Among 12 crystals of four elements, one is sought whose estimated Vickers hardness equals 5.33 GPa within 0.10 GPa. Each candidate is calculated in turn with PET-OMat-S in UPET.

Earlier calculations give the mean nearest-neighbour distance of each candidate, as listed in the following table.

```
candidate           mean nearest-neighbour distance (Å)
Al3BSbP3 (P3m1)                                  2.3186
Al2InSbP2 (I-4m2)                                2.4951
AlGaInSb3 (Cc)                                   2.7205
AlB2Sb2P (I-4m2)                                 2.2492
AlGa2SbAs2 (I-4m2)                               2.5344
Ga3In4Sb6As (R3m)                                2.7219
Al8GaInP10 (Pm)                                  2.3874
In4SbAs2P (Amm2)                                 2.6577
GaIn4Sb3As2 (R3m)                                2.7305
Ga2InSbAs2 (Imm2)                                2.5604
AlGa3Sb2P2 (Cm)                                  2.4734
Al6Sb3As2P (P3m1)                                2.5333
```

Earlier results for crystals of four elements show that those with a larger mean nearest-neighbour distance mostly have a lower estimated Vickers hardness. This guides the choice of candidates. The calculation for Ga2InSbAs2, the first candidate, gives 4.24 GPa. This is too low, so the next candidate should have a smaller mean nearest-neighbour distance: Al8GaInP10, with 2.3874 Å. It gives 6.87 GPa. A linear estimate from the last two results suggests a mean nearest-neighbour distance of roughly 2.4887 Å. The closest remaining candidate is Al2InSbP2 (2.4951 Å), which yields 4.99 GPa. From the last two results, a linear estimate puts the target at a mean nearest-neighbour distance of about 2.4756 Å. The best match among the remaining candidates is AlGa3Sb2P2, with 2.4734 Å. It gives 5.38 GPa. This is close enough to the target of 5.33 GPa, and the search among the crystals ends here.